The question here is at which strain along [001] under uniaxial stress the minimum direct gap of ScInN2 (P4/mmm) reaches 0.51 eV, within 0.01 eV. I answered it with optB88-vdW calculations in SIESTA. The calculations can only be done at -1.5, -0.75, 0, +0.75 and +1.5 %.

A first run is made at -1.5 %. It gives 0.57 eV. A value above the target at the end of the range leaves only one direction open. The run with -0.75 % comes next and gives 0.54 eV.

The last two runs define a straight line. This line reaches the target at roughly 0.00 %. The run at the nearest setting, 0 %, gives 0.51 eV. The result matches 0.51 eV within the tolerance. So the search stops after three runs.